Target in-plane stress of SiO2 (P3_221): determination of the biaxial strain in the (0001) plane

The biaxial strain in the (0001) plane is sought at which SiO2 (P3_221) has an in-plane stress of 0.92 GPa within 0.09 GPa. Each run is a PET-MAD-S 1.6 calculation in UPET. Calculations are available only at -1, -0.5, +0.5 and +1 %.

At -0.5 %, the first result is -0.44 GPa.

The current value is too low. It is known that more stretching needs more tensile stress, so the search moves to +0.5 % and obtains 0.47 GPa.

A linear estimate from the last two runs puts the target near +0.99 %. The closest setting available is +1 %, which gives 0.91 GPa.

With 0.91 GPa at +1 %, the target is reached after three runs.

All runs described above, in order of execution:

| strain (%) | in-plane stress (GPa) |
|---|---|
| -0.5 | -0.44 |
| 0.5 | 0.47 |
| 1 | 0.91 |